InAs (zinc blende): setting Poisson's ratio by share of In replaced by Al

Goal: find the share of In replaced by Al at which the Poisson's ratio of InAs (zinc blende) reaches 0.285, within 0.001. Calculations with PBEsol in VASP. Runs are possible only at 0, 25, 50, 75 and 100 %.

Starting at 75 %: 0.278. Too low, and the direction is not yet known. Second run at 25 %: 0.290. A straight line through the last two runs reaches the target near 46 %. Nearest available setting 50 % gives 0.285. That meets the target of 0.285 within tolerance. Search closed after three runs.